### Looking through crystals that contain nitrogen for a wanted elastic constant C33

Using LDA in SIESTA 5.4.2, calculate the elastic constant C33 of 13 crystals that contain nitrogen one by one until one comes to 626 GPa within 20 GPa. Table of formation energies for the candidates, taken from earlier calculations:

\begin{tabular}{lrr}
\hline
candidate & structure & formation energy (eV/atom) \\
\hline
CdSiN2 & R3m & -0.56 \\
Ni2NCl & P-4m2 & -0.23 \\
AlN & wurtzite & -1.92 \\
ScAlN2 & P4/mmm & -2.04 \\
Pt2NCl & P-4m2 & -0.01 \\
Ca2MgAsN & P4/mmm & -1.33 \\
LiAgSnN2 & P-4m2 & 0.01 \\
ZrTiN2 & P4/mmm & -2.33 \\
InAlN2 & P3m1 & -1.03 \\
HfMoN2 & P-3m1 & -1.52 \\
YSc2InN4 & I-4m2 & -1.86 \\
TiVN2 & P-3m1 & -1.92 \\
GaInAsN & P3m1 & -0.27 \\
\hline
\end{tabular}

For crystals that contain nitrogen, a higher formation energy has mostly gone with a lower elastic constant C33 in earlier results. This guides the choice here.

1. The first crystal calculated is AlN, giving 378 GPa.
2. Going to a lower formation energy because the value is too low: ZrTiN2, formation energy -2.33 eV/atom, result 639 GPa.

This crystal meets the target of 626 GPa. Search ended after two runs.